I had 14 rhodium-doped crystals and wanted one with a substitution energy of 3.355 eV, give or take 0.400 eV. Using PBEsol in the unnamed plane-wave code, I calculated the substitution energy for one candidate after another.

The table below lists the distance to the site's neighbours for every candidate, taken from earlier calculations.

```
candidate  crystal structure                      defect  mean distance to neighbours (Å)
FeNi3             Cu3Au type  Rh-doped, cell of 32 atoms                           2.5029
LiNbO3                   R3c  Rh-doped, cell of 40 atoms                           1.9571
MnCo2Sn              Heusler  Rh-doped, cell of 32 atoms                           2.6149
CoSn2                 I4/mcm  Rh-doped, cell of 24 atoms                           2.7554
Ga2O3                   C2/m  Rh-doped, cell of 30 atoms                           2.0291
GaN                 wurtzite  Rh-doped, cell of 36 atoms                           2.0431
InN                 wurtzite  Rh-doped, cell of 36 atoms                           1.9737
WSi2                  I4/mmm  Rh-doped, cell of 48 atoms                           2.6114
MgO                rock salt  Rh-doped, cell of 54 atoms                           2.1812
TaCo2            cubic Laves  Rh-doped, cell of 24 atoms                           2.4226
ZrO2                  P2_1/c  Rh-doped, cell of 24 atoms                           2.1462
TiIrO4                  Cmmm  Rh-doped, cell of 24 atoms                           1.9771
Cu2ZnSnS4              I-42m  Rh-doped, cell of 32 atoms                           2.2550
VO2                 P4_2/mnm  Rh-doped, cell of 24 atoms                           1.9933
```

Earlier results offer a useful hint for rhodium-doped crystals. Those with a larger distance to the site's neighbours mostly have a lower substitution energy, so I chose with that in mind.

I began with Rh-doped MnCo2Sn and got -0.417 eV. The value is too low, so the next candidate has a smaller distance to the site's neighbours: Rh-doped Cu2ZnSnS4, at 2.2550 Å, giving 1.837 eV. The linear estimate from the last two results is a distance to the site's neighbours of about 2.0126 Å. Rh-doped Ga2O3, with 2.0291 Å, is nearest among those left and gives 3.108 eV. That meets the target of 3.355 eV, so this crystal is the one.